A search among crystals of three elements for a chosen minimum direct gap

To find a crystal among 12 crystals of three elements with a minimum direct gap of 4.2 eV, within 0.1 eV, the candidates were calculated one by one with PBE, using VASP 6.6.1.

For each candidate, the formation energy from earlier calculations is collected in the table below.

| candidate | formation energy (eV/atom) |
|---|---|
| Pb3TeSe2 (C2/m) | -0.51 |
| Pb2SeS (P3m1) | -0.48 |
| Zr3HfO8 (C2/m) | -3.45 |
| Hf2Ti3O10 (R-3m) | -3.04 |
| MoS3O12 (R-3) | -0.65 |
| Mg3ZnO4 (Pm-3m) | -2.37 |
| LaTaO4 (C2/c) | -3.26 |
| Sc2HgS4 (P-42m) | -1.18 |
| Mg3Se2S (Imm2) | -1.30 |
| Al3BN4 (Cm) | -1.15 |
| Zr5SnN8 (R-3m) | -1.19 |
| NbAlO4 (Imm2) | -2.82 |

Earlier results for crystals of three elements showed that those with a higher formation energy mostly had a smaller minimum direct gap, and this guided the choice of candidates. Starting with Sc2HgS4, the minimum direct gap was found to be 1.6 eV. The result was too low. A candidate with a lower formation energy was therefore chosen, LaTaO4 at -3.26 eV/atom, and it gave 4.2 eV. It was thus the crystal the search had aimed at, and no further candidates were examined.